# Search among crystals of space group P3m1 for a crystal with a set density of states near the Fermi level

The question addressed is which of 12 crystals of space group P3m1 has a density of states near the Fermi level of 0.183 states/eV per atom, within 0.020 states/eV per atom. The density of states near the Fermi level is calculated one candidate at a time with PBE+D3(BJ) in Quantum ESPRESSO. Values of mean nearest-neighbour distance from earlier calculations are given below for each candidate.

| candidate | mean nearest-neighbour distance (Å) |
|---|---|
| InAuAsCl | 2.613 |
| AuAsPF | 2.312 |
| CuSbI2Cl2 | 2.802 |
| SnTeS | 2.746 |
| GaIn2Se2S2 | 2.498 |
| InAuAsI | 2.724 |
| AlB3PN3 | 1.675 |
| AuBiPF | 2.413 |
| AlB3AsN3 | 1.704 |
| InPN2 | 1.813 |
| GaCuSb2Te5 | 2.892 |
| AlB3SbN3 | 1.759 |

Among crystals of space group P3m1, a larger mean nearest-neighbour distance has mostly been found together with a higher density of states near the Fermi level in earlier results. The choice of the next candidate is guided by this. A first calculation was made for AuBiPF, giving 0.509 states/eV per atom. Since the result was too high, AlB3PN3 was chosen next for its smaller mean nearest-neighbour distance of 1.675 Å. A value of 0.096 states/eV per atom was obtained. According to a straight line through the last two results, a mean nearest-neighbour distance of about 1.830 Å is needed. The nearest remaining candidate, InPN2 (1.813 Å), gave 0.215 states/eV per atom. A linear estimate from the last two results places the target near a mean nearest-neighbour distance of 1.776 Å. The closest remaining candidate is AlB3SbN3, at 1.759 Å, for which 0.109 states/eV per atom was obtained. At this stage the search is considered complete, with no crystal found. The results so far, read together with the search rule, point to a mean nearest-neighbour distance between 1.759 Å and 1.813 Å. No untried candidate is located in that range. Of all the results, the one for InPN2 came closest, at 0.215 states/eV per atom. The total effort amounted to four runs.